### Pressure and the minimum direct gap of Si2SnCO8 (P3m1)

PBEsol calculations in GPAW locate the pressure that gives Si2SnCO8 (P3m1) a minimum direct gap of 2.686 eV, within 0.020 eV. We can run calculations only at 0, 1.5, 3, 4.5 and 6 GPa.

Starting at 4.5 GPa, the result is 2.998 eV. Too high. Since one point does not fix the direction, a second run at 3 GPa follows and yields 2.898 eV.

The straight line through the two latest runs hits the target at about −0.2 GPa. We take 0 GPa, the nearest setting, and obtain 2.673 eV. The run at 0 GPa returns 2.673 eV, which meets the target of 2.686 eV. We stop after three runs.